This search covers 13 crystals that contain gallium. It seeks a band gap of 0.54 eV (tolerance 0.03 eV) and calculates it with optB86b-vdW in VASP for one candidate at a time. The geometries come from an earlier relaxation with PBE+D3(BJ).

Each candidate's mean atomic mass is known beforehand, as listed below.

| candidate | structure | mean atomic mass (u) |
|---|---|---|
| Ga4Au4Se5S3 | P3m1 | 97.36 |
| Ga4Se3S | P3m1 | 68.48 |
| GaInSe2 | P3m1 | 85.62 |
| Ga8Te3Se3S2 | Cm | 77.60 |
| Ga4Te2SeS | P3m1 | 80.64 |
| GaInSe2 | P6_3mc | 85.62 |
| GaInSe2 | Cm | 85.62 |
| GaInTeSe | P-6m2 | 97.78 |
| GaInTeSe | Cm | 97.78 |
| Li4Ga4Se5S3 | P3m1 | 49.86 |
| Ga2TeSe | P-3m1 | 86.50 |
| Ga4Tl4Se5S3 | P3m1 | 99.22 |
| Ga3InSe3S | P3m1 | 74.12 |

Earlier results for crystals that contain gallium show that those with a higher mean atomic mass mostly have a smaller band gap. This guides the choice here. The search starts with Ga4Te2SeS, which gives 0.44 eV. To bring the value up, Ga3InSe3S follows, whose mean atomic mass of 74.12 u is lower. Result: 0.68 eV. A linear estimate gives a mean atomic mass of about 77.92 u. The closest remaining candidate is Ga8Te3Se3S2, at 77.60 u, with 0.59 eV. After three runs, the search stops without a result. The results so far and the rule behind the search put the mean atomic mass of the wanted crystal between 77.60 u and 80.64 u. No untried candidate lies in that range. The closest result was Ga8Te3Se3S2, with 0.59 eV.